The task is to find, among 11 crystals that contain zinc, a crystal whose density is 5.1 g/cm³ within 0.2 g/cm³. Each candidate is calculated in turn with BLYP, using SIESTA. The table below lists the mean atomic mass of every candidate, known beforehand.

```
candidate	structure	mean atomic mass (u)
ZnS	P3_121	48.72
La2ZnPt	P4/mmm	134.57
Zn4SO3	P-43m	42.70
ZnO	P4_2/mnm	40.69
ZnCu	Pmma	64.46
MgZn2O3	P6_3mc	33.84
MgZnSi2N4	Pc	25.24
ZnIn4CuO8	F-43m	51.16
Mg3ZnSi4N8	P1	22.67
TiZn	CsCl type	56.62
Mg2ZnO3	Immm	27.00
```

The choice of candidate rests on a trend from earlier results for crystals that contain zinc. Those with a higher mean atomic mass mostly show a higher density.

The calculation for MgZnSi2N4, the first candidate, gives 3.8 g/cm³. Below the target: the next choice is ZnIn4CuO8, with a higher mean atomic mass of 51.16 u, giving 6.1 g/cm³. The linear estimate from the last two results places the target near a mean atomic mass of 39.89 u. The closest candidate left is ZnO (40.69 u), which yields 5.1 g/cm³. This crystal is the one sought, and the search ends.